**Finding the share of Mg replaced by Cd that gives Mg3As2 (Pn-3m) the wanted volume per atom**

Using r2SCAN in VASP, we look for the share of Mg replaced by Cd at which the volume per atom of Mg3As2 (Pn-3m) equals 25.8 Å³ to within 0.1 Å³. Keep in mind that calculations are available only at 0, 16.7, 50, 83.3 and 100 %, so the answer has to be one of these settings.

A first run at 0 % gives 23.3 Å³.
A value that is too low at an extreme setting leaves only one direction open. Accordingly, 50 % was examined next, and it gave 24.4 Å³.
We moved in the right direction but fell short, so the next run is at 100 %, further on. It gives 26.0 Å³.
The target lies between the results at 50 % and 100 %, so we try 83.3 %, which lies between them. It gives 25.5 Å³.
There is no setting that works. The target of 25.8 Å³ falls between the results of the neighbouring settings 83.3 % and 100 %, and neither result is close enough. We take 100 %, the closer of the two, which gives 26.0 Å³. Connecting the two results with a straight line, the target is reached at about 93 %.